Our aim is to find the strain along [001] under uniaxial stress at which LiLa4AuO8 (Cmmm) has a density of 6.92 g/cm³, within 0.01 g/cm³. To this end we carry out a series of PET-OMat-S calculations in UPET 0.3.1. The calculations, however, can be carried out only at 0, +1.5, +3 and +4.5 %, so any answer has to come from among these settings.

We begin at 0 %, where the calculation yields 7.04 g/cm³.
So far the result is too high. Physics tells us that stretching a crystal usually lowers its density, and following that hint we move to +3 %, where the value comes out at 6.92 g/cm³.
The result therefore lies close enough to the target of 6.92 g/cm³, and we stop after two runs.